This section finds the biaxial strain in the (001) plane giving SiGeO4 (Cmmm) a band gap of 4.830 eV, within 0.030 eV, using HSE06@PBE calculations in GPAW 26.7.0. Crystal structures were relaxed with PBEsol before these calculations. Calculations are available only at -1.5, 0, +1.5 and +3 %.

A first calculation at -1.5 % gives 5.281 eV. After the first run, at a boundary setting, the value exceeded the target. The search continues on the one remaining side with 0 %, which yields 5.047 eV. From the last two points, a straight line predicts the target at about +1.4 %. Running at +1.5 %, the nearest available value, gives 4.845 eV. This value meets the target within the tolerance, and the search is finished after three runs.